In this example we have 12 crystals that contain europium and want to find one whose elastic constant C44 is 91 GPa, within 3 GPa. The elastic constant C44 is calculated for one candidate at a time, using MACE-MPA-0 in MACE 0.3.16.

Earlier calculations have already provided the formation energy for every candidate, as shown in the table below.

```
candidate,structure,formation energy (eV/atom)
SrEuTi2O6,P4/mmm,-3.29
EuSnN2,P3m1,-0.28
EuZnCdP2,P3m1,-0.66
Eu2TeS,P4/mmm,-1.81
NaEuGa6,P4/mmm,-0.20
EuAgPdAs2,P4/nmm,-0.68
EuTi2PbO6,P4/mmm,-2.88
BaEuTi2O6,P4/mmm,-3.26
EuPdSb,P6_3/mmc,-0.95
LaEuO3,P3m1,-3.22
EuGdO2,R3m,-2.94
EuPdRuAs2,P4/nmm,-0.74
```

Earlier results for crystals that contain europium show that those with a higher formation energy mostly have a lower elastic constant C44, and we can use this to guide our choice.

1. A first calculation for Eu2TeS gives 19 GPa.
2. Since the result is too low, the next candidate should have a lower formation energy. SrEuTi2O6, at -3.29 eV/atom, gives 104 GPa.
3. From a linear estimate based on the last two results, the target lies at a formation energy of about -3.06 eV/atom. Among those left, EuGdO2 is nearest (-2.94 eV/atom) and gives 33 GPa.
4. Estimate by straight line: formation energy ≈ -3.23 eV/atom. Next LaEuO3 (-3.22 eV/atom): 51 GPa.
5. This is too low, so we next try a crystal with a lower formation energy: BaEuTi2O6, whose formation energy is -3.26 eV/atom. It gives 91 GPa.

So this is the crystal we were looking for, with a result close enough to 91 GPa. The search took five runs.